**Finding a crystal with a set volume per atom among crystals of two elements**

Which of 14 crystals of two elements reaches a volume per atom of 36.48 Å³, within 0.70 Å³? We answer this with PBE in VASP, calculating one candidate at a time.

Below, we list the mean atomic mass that is already known for each candidate.

```json
[
  {"candidate": "P3C", "structure": "Pm-3n", "mean atomic mass (u)": 26.2},
  {"candidate": "CaBr", "structure": "WC type", "mean atomic mass (u)": 60.0},
  {"candidate": "Bi3H", "structure": "Cu3Au type", "mean atomic mass (u)": 157.0},
  {"candidate": "MoSi3", "structure": "Cu3Au type", "mean atomic mass (u)": 45.1},
  {"candidate": "BaH", "structure": "Pnma", "mean atomic mass (u)": 69.2},
  {"candidate": "Co4F", "structure": "Im-3m", "mean atomic mass (u)": 50.9},
  {"candidate": "Nb4O3", "structure": "Pm-3m", "mean atomic mass (u)": 59.9},
  {"candidate": "Ga6H", "structure": "I-4", "mean atomic mass (u)": 59.9},
  {"candidate": "BaSn2", "structure": "P-3m1", "mean atomic mass (u)": 124.9},
  {"candidate": "Cd2S", "structure": "P3m1", "mean atomic mass (u)": 85.6},
  {"candidate": "Ge3Cl2", "structure": "P6/mmm", "mean atomic mass (u)": 57.8},
  {"candidate": "SnS3", "structure": "Fm-3m", "mean atomic mass (u)": 53.7},
  {"candidate": "TiAl", "structure": "CsCl type", "mean atomic mass (u)": 37.4},
  {"candidate": "SnH2", "structure": "P6mm", "mean atomic mass (u)": 40.2}
]
```

This trend holds for crystals of two elements in earlier results: as the mean atomic mass gets higher, the volume per atom mostly gets larger. It guides which candidate comes next.

1. First, we calculate Co4F and obtain 12.98 Å³.
2. Since the value is too low, we move to a higher mean atomic mass and calculate BaSn2 (124.9 u), which yields 36.73 Å³.

That matches the target of 36.48 Å³ within the tolerance, and the search ends after two runs.